## Tuning the volume per atom of Hf3SnO8 (P3m1) by biaxial strain in the (0001) plane

At what biaxial strain in the (0001) plane does Hf3SnO8 (P3m1) have a volume per atom of 29.20 Å³, within 0.01 Å³? Calculations with LDA in VASP answer this. Runs exist for 0, +0.5, +1 and +1.5 % only.

The first run, at +0.5 %, gives 29.12 Å³. At this point the value is too low. From physics, stretching a crystal usually gives it more volume, so +1 % comes next, with a result of 29.20 Å³. That result meets the target of 29.20 Å³ within the tolerance, so no further runs are needed.